**Finding a crystal with a set electron affinity among films that contain fluorine**

Among 14 films that contain fluorine, we look for one with an electron affinity of 0.832 eV, to within 0.200 eV. Calculations use PBEsol in VASP, one candidate per run.

The table below lists the band gap for each candidate, taken from earlier calculations.

```
candidate	crystal structure	film	band gap (eV)
RbF(001)	rock salt	16.8 Å	5.03
Sn2IF3(110)	Cmcm	4.1 Å	2.75
CsF(110)	rock salt	4.3 Å	4.51
Ge4F(111)	–	13 Å, H-capped, F at the surface	0.16
NaMoO3F(010)	P2_1/m	7.4 Å	3.17
BaSrI2F2(11-20)	R-3m	6.4 Å	3.18
ZnF2(001)	rutile	4.7 Å	3.84
NaTlF2(11-20)	R-3m	3.5 Å	4.16
ScOF(010)	P2_1/c	5.1 Å	2.66
ZnCdF4(100)	Cmmm	13.9 Å	2.47
Zr3Si3N6Cl2F4(010)	–	7 Å, Cl at the surface	2.74
Li2ZrF6(10-10)	P-31m	12.9 Å	6.77
CsBrF6(11-20)	R-3	8.0 Å	3.92
MnZnCl2F2(100)	Cmmm	10.2 Å	0.77
```

Among films that contain fluorine, a larger band gap has mostly gone with a smaller electron affinity in earlier results, and this guides which candidate we try.

For Zr3Si3N6Cl2F4(010), the first crystal calculated, the electron affinity is 3.154 eV.

That result is too high, so a crystal with a larger band gap comes next: CsF(110), whose band gap is 4.51 eV. It gives 0.819 eV.

This is the crystal we were looking for, so the search ends here.